Selecting one of the single layers by its ionisation energy

To find which of 14 single layers has an ionisation energy of 5.09 eV within 0.07 eV, candidates are calculated one at a time with HSE03 in VASP 6.6.1. The geometries come from an earlier relaxation with PBE+D3(BJ). For each candidate, the band gap is already known from earlier calculations:

```
candidate	band gap (eV)
SnPbI6	1.247
HfIN	1.593
Y2Se3	2.650
WSe2	2.044
PbI2	3.147
BiSbTe3	1.069
Bi2Te3	1.376
Bi3SbTe6	1.211
CuI	3.097
Sb2Te3	1.062
SnSe2	1.234
SnSeS	1.438
Bi2S3	1.590
BiSb7Te12	0.982
```

For single layers, earlier results suggest that the ionisation energy is mostly higher where the band gap is larger. The choice of candidates follows this trend. Starting with Bi3SbTe6, the ionisation energy comes out at 5.51 eV. Since the value is too high, the search turns to a smaller band gap, choosing BiSb7Te12 (0.982 eV). It gives 5.09 eV. That matches the target of 5.09 eV, and the search stops with this crystal.